**Tuning the minimum direct gap of YScGaN3 (P3m1) through the biaxial strain in the (0001) plane**

The question here is which biaxial strain in the (0001) plane brings the minimum direct gap of YScGaN3 (P3m1) to 1.73 eV within 0.01 eV. It is answered with PBEsol calculations in Quantum ESPRESSO 7.5. Before these calculations, the structures were relaxed with a different method, PBE. The choice is limited to -3, -2, -1 and 0 %, because runs were possible only at these settings.

We start at 0 %, which gives 1.77 eV.

With the first run at the limit of the range and its value too high, only the settings on the far side were left to try. -1 % came next and gave 1.73 eV.

The difference from the target is within the tolerance, and the search was complete after two runs.